Among 13 crystals of four elements, we seek a mean nearest-neighbour distance of 2.22 Å, allowing a deviation of 0.03 Å. Calculations with PBEsol in the unnamed plane-wave code proceed one candidate at a time. For every candidate the mean atomic mass is already known. The table gives it.

| candidate | structure | mean atomic mass (u) |
|---|---|---|
| LaScAl2O6 | P2_1/c | 33 |
| ZrHf2TiO8 | P-42m | 52 |
| MgCo6Si2Ge4 | P-6m2 | 56 |
| HfTa2Nb2C5 | C2/m | 79 |
| Zn3InSe3S | P4/mmm | 72 |
| SrAgBiSe3 | P2_1/m | 107 |
| GePbTeS | Pmm2 | 110 |
| ScGa2In3N6 | Cm | 51 |
| ScRuBi2O6 | P4/mmm | 66 |
| Al2GaCu3S6 | C2/m | 42 |
| Zn2SiGeP4 | I-4 | 44 |
| Li2WGeO6 | P4/m | 37 |
| HfGeSn2O8 | Pm | 51 |

Within crystals of four elements, a crystal with a higher mean atomic mass mostly also has a larger mean nearest-neighbour distance, according to earlier results. The choice of the next candidate rests on this.

1. A first calculation, for ScGa2In3N6, returns 2.03 Å.
2. We are below the target and move to ScRuBi2O6, whose mean atomic mass of 66 u is higher. This gives 2.12 Å.
3. A straight line through the last two results puts the target at a mean atomic mass of about 83 u. Among the remaining candidates, HfTa2Nb2C5 comes nearest (79 u), and it gives 2.22 Å.

This crystal matches the target 2.22 Å and ends the search after three runs.